## Mean nearest-neighbour distance of ScB2 (P6/mmm) as a function of shear strain between [11-20] and [1-100]

At which shear strain between [11-20] and [1-100] does the mean nearest-neighbour distance of ScB2 (P6/mmm) reach 2.036 Å, within 0.001 Å? Calculations with r2SCAN in the unnamed code answer this question. For this search, the permitted settings are 0, +0.75, +1.5 and +2.25 % and no others.

At +0.75 %, the first run gives 2.047 Å. With the value above the target and only one run so far, a second run at 0 % is needed. It yields 2.053 Å.

The last two runs, joined by a straight line, point to about +2.13 %. Taking the nearest setting, +2.25 %, gives 2.035 Å. The target of 2.036 Å is met within the tolerance, and no further runs are needed.